The aim is to find the pressure at which the mean nearest-neighbour distance of SiGe (Cm) reaches 2.379 Å, within 0.001 Å. Calculations with MACE-MPA-0 in MACE are used to answer this. Only the settings 0, 0.5, 1 and 1.5 GPa were available for the runs.

We start at 0 GPa, where the calculation yields 2.393 Å. At this point the result is too high. It is known that pressure usually brings the atoms closer together. This points the search toward 1 GPa, where the value is 2.384 Å. A straight line through the last two runs reaches the target at about 1.56 GPa. The nearest available setting is 1.5 GPa, which gives 2.379 Å. The value of 2.379 Å at 1.5 GPa satisfies the target of 2.379 Å, and the search is complete after three runs.